Selecting one of the crystals of three elements by effective hole mass

This section records a search among 12 crystals of three elements for one with an effective hole mass of 2.06 mₑ, within 0.09 mₑ. Each candidate was calculated in turn with PBEsol in CP2K. I start from the band gaps obtained in earlier calculations, which the table below gives for each candidate.

| candidate | structure | band gap (eV) |
|---|---|---|
| BaMg2As2 | P-3m1 | 1.20 |
| ScAl3N4 | P3m1 | 3.03 |
| Cd2P2O7 | C2/m | 2.82 |
| AlIn3O6 | R3 | 1.50 |
| RbLiGe2 | Imm2 | 0.37 |
| K3InF6 | Fm-3m | 5.17 |
| Zn5Te4Se | R3m | 0.60 |
| ZnCdSe2 | P-4m2 | 0.61 |
| SnPb4Te5 | I4/mmm | 0.44 |
| ScInO3 | R-3 | 2.79 |
| Si2CN4 | P2_1/m | 1.99 |
| Ge3SnO8 | P2/m | 0.59 |

I relied on a trend seen in earlier results for crystals of three elements: where the band gap is larger, the effective hole mass is mostly larger as well. I started with ScAl3N4, which gives 1.37 mₑ. Too low, so I looked for a larger band gap and took K3InF6 (5.17 eV). The result is 2.02 mₑ. This crystal meets the target of 2.06 mₑ, and I ended the search here.